This search goes through 9 crystals of three elements, calculating one Debye temperature at a time with PBEsol in the unnamed code, until one comes within 10.0 K of 239.5 K.

The following table shows the known mean atomic mass of each candidate.

| candidate | structure | mean atomic mass (u) |
|---|---|---|
| LaInGe | P6_3/mmc | 108.79 |
| PtRhMo2 | Pmm2 | 122.47 |
| Ca2MgSe3 | Cc | 56.90 |
| VCo2Si2 | I4/mmm | 45.00 |
| Sn2As2O7 | Fd-3m | 45.39 |
| InNiSn | I4/mmm | 97.41 |
| Zr3MoSi2 | Fmm2 | 70.97 |
| Ba2Nb2O7 | C2/m | 52.04 |
| Si7GeC8 | Pm | 22.83 |

For crystals of three elements, a higher mean atomic mass has mostly gone together with a lower Debye temperature in earlier results, and this helps us decide which candidate to try. We begin with Zr3MoSi2. Its Debye temperature comes out as 495.6 K. Since the result is above the target, we look for a higher mean atomic mass. InNiSn, at 97.41 u, gives 274.4 K. From a linear estimate, a mean atomic mass of about 101.58 u should hit the target. Of the remaining crystals, LaInGe is closest at 108.79 u, and its result is 244.1 K. That is close enough to 239.5 K, and the search among the crystals is complete.